Which of 13 crystals of three elements has a minimum direct gap of 1.81 eV, within 0.10 eV? We calculate the minimum direct gap one candidate at a time with HSE06@PBE in GPAW. All calculations start from structures relaxed earlier with r2SCAN.

We already have the mean atomic mass for all candidates, as listed below.

```
candidate,mean atomic mass (u)
Be4SeS3 (P-43m),26.4
NaAgCl2 (P4/mmm),50.4
AlAgTe2 (I-42d),97.5
Cd2SnO4 (Imma),58.2
SiGeO4 (Fmmm),27.5
AlGa2Sb3 (C222_1),88.6
Ba4PdO6 (R-3c),68.3
Si2Ge2Sn (Cm),64.0
Ag3AsS3 (C2/c),70.7
ZnIn2Se4 (Aem2),87.3
KNaSe (half-Heusler),47.0
Ag4WO4 (I4/mmm),75.5
MgZn3O4 (Cm),35.6
```

For crystals of three elements, earlier results suggest a simple guide: a higher mean atomic mass usually comes with a smaller minimum direct gap.

1. We start with KNaSe, whose minimum direct gap comes out as 2.89 eV.
2. That is too high, so the next candidate should have a higher mean atomic mass: Si2Ge2Sn, with 64.0 u. It gives 1.09 eV.
3. A straight line through the last two results puts the target at a mean atomic mass of about 57.2 u. Of the crystals left, Cd2SnO4 comes nearest, at 58.2 u, and gives 1.81 eV.

With this result within the tolerance, we have found our crystal after three runs in total.